The search covers 11 crystals that contain indium and looks for an effective electron mass of 0.179 mₑ, allowing 0.020 mₑ. Candidates are calculated singly with LAK, using VASP.

Earlier calculations already provide the band gap for every candidate, and these values are collected in the following table.

```
candidate   structure  band gap (eV)
AlInB2O6          R-3            4.9
In3BAs2P2        Pmm2            0.5
AlInAs2         P-4m2            1.4
InAlN2           P3m1            1.6
Ga3In2As5        Imm2            0.5
AlIn3As4           Pm            0.7
Al2InAsP2        P3m1            1.5
Al2Ga3InN6       P31m            2.8
YAl10InN12        P-1            4.5
ScInO3           P3m1            2.8
AlIn3N4          P3m1            0.8
```

The choice is guided by earlier results for crystals that contain indium, where the effective electron mass is mostly larger when the band gap is larger.

The first candidate is In3BAs2P2, whose effective electron mass comes out as 0.089 mₑ. This is too low, so the next candidate should have a larger band gap. The choice is AlInAs2, whose band gap is 1.4 eV, and it gives 0.092 mₑ. With the last result too low, InAlN2 is chosen next for its larger band gap of 1.6 eV. Its calculation gives 0.192 mₑ. Since the result lies within the tolerance around the target of 0.179 mₑ, this crystal is the one sought, and the search is complete.